**Finding a crystal with a set ionisation energy among films with (110) faces**

Which of 12 films with (110) faces has an ionisation energy of 4.725 eV, within 0.200 eV? The search answers this by calculating one candidate at a time with PBE in CP2K 2026.2. The structures used here come from an earlier relaxation with r2SCAN. The band gap of each candidate is known from earlier calculations. The table lists these values.

```
candidate,crystal structure,film,band gap (eV)
RbBr(110),rock salt,7.4 Å,3.460
InAgSe2(110),I-42d,12.9 Å,0.850
Ba2YTaO6(110),Fm-3m,6.0 Å,2.122
SiO2(110),C222_1,4.4 Å,5.551
SiGeO4(110),I4_1md,4.3 Å,3.212
ZrHfO4(110),I4_1/a,7.1 Å,3.655
ScNiSb(110),half-Heusler,4.3 Å,0.439
Ge(110),diamond,"6.1 Å, H-capped",1.225
Rb2Se(110),antifluorite,17.2 Å,1.546
LuPO4(110),I4_1/amd,7.2 Å,4.517
Li2SiO3(110),Cmc2_1,9.2 Å,4.466
Rb2SiF6(110),Fm-3m,9.2 Å,6.553
```

The choice of candidates is guided by earlier results. For films with (110) faces, those with a larger band gap mostly have a higher ionisation energy.

Candidate 1 is ScNiSb(110), with an ionisation energy of 3.836 eV.

The target is higher than this. A larger band gap is needed. Ge(110), with 1.225 eV, yields 4.589 eV.

The result matches the target of 4.725 eV within the tolerance. The search ends with this crystal.